InAlN2 (Pna2_1): finding the right strain along [010] under uniaxial stress for a target volume per atom

This search looks for the strain along [010] under uniaxial stress that brings the volume per atom of InAlN2 (Pna2_1) to 12.668 Å³ (tolerance 0.008 Å³). Calculations use r2SCAN in VASP. The available settings are limited to -1, 0, +1 and +2 %, and the answer must be sought among these.

At 0 % the first run comes out at 12.728 Å³.

-1 % is the next setting to try, since the current value is too high and stretching a crystal usually gives it more volume. It comes out at 12.672 Å³.

This falls within the tolerance of the target, and the search ends after two runs.